### Finding the pressure that gives Ba2TiPbO6 (P4/mmm) the desired lattice parameter a

The aim here is to find the pressure at which the lattice parameter a of Ba2TiPbO6 (P4/mmm) reaches 4.043 Å within 0.006 Å, using r2SCAN calculations in the unnamed code. Runs are available at 0, 5, 10 and 15 GPa and at no other settings, which means the setting in question can only be one of these.

Starting at 0 GPa, the calculation gives 4.154 Å. It is known that pressure usually shortens the lattice parameters. With the current value too high, this pointed the search toward 5 GPa, and the run there gave 4.110 Å. The result moved toward the target without reaching it, so the search goes on to 10 GPa, where the value is 4.073 Å. A straight line through the last two runs reaches the target at about 14.1 GPa, so the nearest available setting, 15 GPa, is taken next and gives 4.040 Å. That is close enough to 4.043 Å to fall within the tolerance, and no further runs were needed.